Our goal is a crystal with a Young's modulus of 100 GPa, within 7 GPa, among 12 crystals of space group Fm-3m. With PET-OMat-S in UPET, we calculate one candidate at a time until we find one.

Before starting, we gather the volume per atom of each candidate from earlier calculations in the following table.

| candidate | volume per atom (Å³) |
|---|---|
| Rb2TaCl6 | 30.441 |
| MnFeNi6 | 11.151 |
| CoPt7 | 15.167 |
| Ta3Nb | 18.275 |
| AlFe6BiN2 | 11.759 |
| La6In2CN | 28.044 |
| RbLaV2O6 | 12.100 |
| HfNiF6 | 16.237 |
| K2PtCl6 | 27.872 |
| Rb2KScF6 | 19.328 |
| Fe3Ni | 11.486 |
| Rb2WBr6 | 35.190 |

For crystals of space group Fm-3m, earlier results suggest that a larger volume per atom mostly goes with a lower Young's modulus. This trend helps us decide which candidate to try next. We start with Rb2KScF6, whose Young's modulus comes out as 36 GPa. The result lies below the target. Following the rule of thumb, we pick a crystal whose volume per atom is smaller, namely AlFe6BiN2 (11.759 Å³), and obtain 146 GPa. From the last two results, a linear estimate gives a volume per atom of roughly 14.924 Å³. Among the candidates left, CoPt7 is nearest with 15.167 Å³. The result is 173 GPa. The rule of thumb fails for CoPt7, whose result lies further from the target than before. The volume per atom alone does not settle the matter, and we carry on. Because the value is above the target, we look for a larger volume per atom and take Ta3Nb (18.275 Å³). Its result is 76 GPa. A straight line through the last two results puts the target at a volume per atom of about 17.506 Å³. Of the candidates left, HfNiF6 is closest, at 16.237 Å³. It gives 98 GPa. This crystal is therefore the one we were looking for, and the search ends here.